Screening crystals of three elements for a chosen effective electron mass

The task is to find which of 9 crystals of three elements has an effective electron mass of 0.18 mₑ, within 0.02 mₑ. The effective electron mass is calculated one candidate at a time with PBE+D3(BJ) in CP2K. The structures were not relaxed with the same method. That step had been done with PBE beforehand.

Earlier calculations give the minimum direct gap for every candidate, listed here:

| candidate | structure | minimum direct gap (eV) |
|---|---|---|
| Al3In2As5 | C2 | 0.828 |
| AlGaO3 | Cm | 3.053 |
| Al3In4P7 | R3m | 1.200 |
| CdAl2O4 | spinel | 2.685 |
| Ba3AlAs3 | Cmce | 0.717 |
| LaLuO3 | P3m1 | 3.876 |
| In2CdO4 | spinel | 0.962 |
| Li6MgO4 | P6_3mc | 4.232 |
| CsK3Cl4 | R-3m | 4.871 |

For crystals of three elements, earlier results suggest a trend: the minimum direct gap and the effective electron mass tend to rise together, so those with a larger minimum direct gap mostly have a larger effective electron mass. This guides which one to pick.

Starting with AlGaO3, the calculated effective electron mass is 0.31 mₑ. The value is too high. Going to a smaller minimum direct gap leads to Al3In4P7 at 1.200 eV, which gives 0.11 mₑ. Too low, so the next choice is a crystal whose minimum direct gap is larger. That is CdAl2O4, at 2.685 eV, and it comes out at 0.29 mₑ. So the search ends here with no hit. It is worth seeing how that conclusion is reached. The results and the guiding rule together say the wanted crystal should have a minimum direct gap between 1.200 eV and 2.685 eV, and when I checked the candidates we had not run yet, none of them fell between those values. The closest result was Al3In4P7's, at 0.11 mₑ.